The candidates are 11 crystals of space group Imm2 that contain nitrogen, and the target is a formation energy of -1.37 eV/atom, within 0.06 eV/atom. Calculations with PBEsol in Quantum ESPRESSO treat them one at a time.

Earlier calculations give the volume per atom of each candidate, listed in the table below.

| candidate | volume per atom (Å³) |
|---|---|
| Ti3Nb2C2N3 | 10.03 |
| AlIn2Sb2N | 24.35 |
| ZrHfNbN3 | 11.22 |
| Ga2In3As2N3 | 17.80 |
| Al3AsN2 | 13.44 |
| TiTaN2 | 10.07 |
| Ga3AsN2 | 14.42 |
| YScAlN3 | 11.44 |
| ZrNbVN3 | 10.35 |
| In5P3N2 | 20.88 |
| In3AsN2 | 18.83 |

Earlier results for crystals of space group Imm2 that contain nitrogen show that those with a larger volume per atom mostly have a higher formation energy, and this guides the choice of candidates. In3AsN2 comes first and gives 0.03 eV/atom. The next candidate, Ti3Nb2C2N3, has a smaller volume per atom of 10.03 Å³, chosen because the last result was too high. Its result is -1.34 eV/atom. With this result the crystal sought is found, and no further candidates are examined.